Finding the thickness of a film with (11-20) faces at which Ti2CN (R-3m) reaches a target work function

The question is at which thickness of a film with (11-20) faces the work function of Ti2CN (R-3m) reaches 3.87 eV, within 0.01 eV. This can be answered with calculations using PBE in VASP 6.6.1. The set of settings is fixed at 4.5, 6.1, 7.6 and 9.1 Å, and runs outside that set are not possible.

At 7.6 Å the result is 3.64 eV.

That is too low, and from one run alone it is not clear which way to go, so a second run is made at 4.5 Å. It gives 3.87 eV. This result is close enough to 3.87 eV, and the search ends after two runs.